### Which of the crystals that contain silver has the wanted effective electron mass?

The task: find, among 12 crystals that contain silver, a crystal whose effective electron mass is 0.73 mₑ, within 0.03 mₑ. Each candidate gets its own r2SCAN calculation in GPAW 26.7.0.

Earlier calculations give the band gap of each candidate:

| candidate | structure | band gap (eV) |
|---|---|---|
| LaScAg2O4 | P2/m | 2.8 |
| NaAgF2 | P3m1 | 1.1 |
| AlGaAg2Se4 | I-4 | 1.3 |
| Ag3SBr | R3 | 0.9 |
| Ag2GeS3 | Cmc2_1 | 0.9 |
| Mg2AlAgSe4 | I-42m | 2.4 |
| GaAgTe2 | I-42d | 0.8 |
| NaAgSe | P4/nmm | 0.7 |
| NaAgCl2 | P3m1 | 2.6 |
| Ag3AsO3 | R3c | 2.1 |
| ZnAg2GeTe4 | I-4 | 0.4 |
| Ba2AgSb | Heusler | 0.4 |

The choice follows a trend seen in earlier results for crystals that contain silver. Those with a larger band gap mostly have a larger effective electron mass.

Our first choice, Ba2AgSb, yields 0.18 mₑ. That is too low, so we turn to a crystal with a larger band gap: Mg2AlAgSe4, with 2.4 eV. It gives 0.19 mₑ. The value is too low. Next comes LaScAg2O4, whose band gap of 2.8 eV is larger, and it gives 0.71 mₑ. We find our crystal in LaScAg2O4, with 0.71 mₑ, after three runs.